### Finding the share of P replaced by Sb at which GaP (zinc blende) reaches a target mean nearest-neighbour distance

In this protocol the share of P replaced by Sb is varied until the mean nearest-neighbour distance of GaP (zinc blende), calculated with PET-MAD-S 1.6 in UPET, matches 2.41 Å within 0.02 Å. Within the present set of calculations, the setting can take only the values 0, 25, 50, 75 and 100 %, and values in between are not accessible.

A first calculation at 75 % gives a value of 2.51 Å. The result lies above the target. One run alone does not reveal the direction in which to move, so we try 100 % next and obtain 2.66 Å. Fitting a straight line to the last two results suggests a setting of about 58 %. The run at 50 %, which is closest to this estimate, gives 2.47 Å. From a straight line through the last two points, the target should lie at about 34 %. The closest setting that can be used is 25 %, which yields 2.42 Å. The target of 2.41 Å is thus met within the tolerance, which concludes the search.